Using MS2 in GPAW 26.7.0, the strain along [001] under uniaxial stress is varied until the volume per atom of TiVSi2 (Cmmm) lies within 0.007 Å³ of 13.805 Å³. Only the settings -1.5, 0, +1.5 and +3 % were available for the runs.

The search begins at 0 %, with a result of 13.726 Å³. The value so far is too low. Since stretching a crystal usually gives it more volume, the next setting is +1.5 %, which gives 13.775 Å³. According to a straight line through the two latest runs, the target should be met near +2.4 %. The nearest setting, +3 %, gives 13.808 Å³. That result lies close enough to 13.805 Å³, so no further run is needed.